For Be4CdTe5 (I-4m2), we look for the strain along [001] under uniaxial stress that gives a uniaxial stress of 0.88 GPa within 0.10 GPa. Each run is a calculation with PET-OMat-S in UPET 0.3.1. Calculations can be carried out only at the following settings: -1.6, -0.8, +0.8 and +1.6 %.

Starting at -0.8 %, the value comes out as -0.55 GPa. The value obtained so far is too low. Since more stretching needs more tensile stress, the next run uses +0.8 %, which gives 0.43 GPa. According to a straight line through the last two points, the target lies at roughly +1.53 %. At +1.6 %, the nearest available setting, the value is 0.93 GPa. With this value the target of 0.88 GPa is met within the tolerance, and the search is finished.